**Transverse speed of sound of AlIn2N3 (P-3m1) as a function of strain along [0001] under uniaxial stress**

The question is what strain along [0001] under uniaxial stress brings the transverse speed of sound of AlIn2N3 (P-3m1) to 4.036 km/s, give or take 0.006 km/s. It is settled by PBEsol calculations in Quantum ESPRESSO 7.5. Runs are possible only at -2.4, -1.2, 0, +1.2 and +2.4 %.

Starting at 0 %, the value comes out at 3.987 km/s. The value is below the target. With only one run the direction is unclear, so +2.4 % is tried next, giving 3.911 km/s.

A straight line through the last two runs reaches the target at about -1.5 %. The nearest available setting, -1.2 %, gives 4.014 km/s. On a linear estimate the target lies at about -2.0 %. The nearest setting that can be used is -2.4 %. It gives 4.034 km/s. The result is within the tolerance. The search is complete after four runs.